CsPH2O4 (P2_1): the biaxial strain in the (001) plane required for a prescribed band gap

The aim was to find the biaxial strain in the (001) plane that brings the band gap of CsPH2O4 (P2_1) to 7.28 eV, within a tolerance of 0.01 eV, on the basis of HSE06 calculations carried out in the unnamed plane-wave code. Structural relaxation preceded these calculations and was done with PBEsol. Runs can be carried out only at -2.4, -1.6, -0.8 and 0 %, with no intermediate settings.

We began at -0.8 %, which yields 7.20 eV. The result lies below the target. Because the direction of change is not yet known, a second run at 0 % was performed, which gives 7.14 eV. The linear estimate based on the last two runs is about -1.87 %, and the closest setting that can be used, -1.6 %, gives 7.25 eV. According to a linear estimate from the last two runs, the target is reached at about -2.04 %. At -2.4 %, the closest available setting, we find 7.28 eV. This value is within the tolerance, so the search ends after four runs.